Locating the biaxial strain in the (001) plane at which TiO2 (rutile) attains a target density

The aim is to find the biaxial strain in the (001) plane at which the density of TiO2 (rutile) reaches 4.240 g/cm³, within 0.010 g/cm³. This is determined by a series of LDA calculations in Quantum ESPRESSO 7.5. Calculations are available only at the following settings: 0, +1.2, +2.4 and +3.6 %.

A first calculation is made at 0 % and returns 4.380 g/cm³. So far the value is too high. It is known that stretching a crystal usually lowers its density. The search therefore moves to +2.4 %, and the result is 4.237 g/cm³.

The target of 4.240 g/cm³ is thereby met within the tolerance, and the search stops here. An interpolation between runs places the exact value of 4.240 g/cm³ at approximately +2.35 %.